Which of 9 crystals of space group I-4m2 reaches a band gap of 0.420 eV, within 0.100 eV? Candidates are calculated one after another with r2SCAN in the unnamed code.

Earlier calculations give the formation energy for each candidate:

```
candidate    formation energy (eV/atom)
ZrGeO4                          -2.6344
MgZn2Hg2Te5                     -0.4979
Lu2VAsO8                        -2.9192
GeBiSbTe4                       -0.0187
GaGe                             0.2373
Hf2NbAlN4                       -1.4585
YNbSiGeO8                       -2.8472
AlCuPt2                         -0.5788
Mg2Zn3SeS4                      -1.2056
```

For crystals of space group I-4m2, earlier results link a higher formation energy to a smaller band gap in most cases. This trend guides which candidate comes next.

1. First run: YNbSiGeO8, giving 3.265 eV.
2. AlCuPt2 follows, chosen for its higher formation energy of -0.5788 eV/atom. Result: 0.000 eV.
3. Estimating linearly, the target corresponds to a formation energy of about -0.8706 eV/atom. Mg2Zn3SeS4, at -1.2056 eV/atom, is run next and gives 2.962 eV.

The search rule, applied to the data collected, narrows the required formation energy to between -1.2056 eV/atom and -0.5788 eV/atom. None of the candidates still untested lies inside these limits. AlCuPt2 came closest, with 0.000 eV. The search is therefore stopped without a crystal that meets the target of 0.420 eV.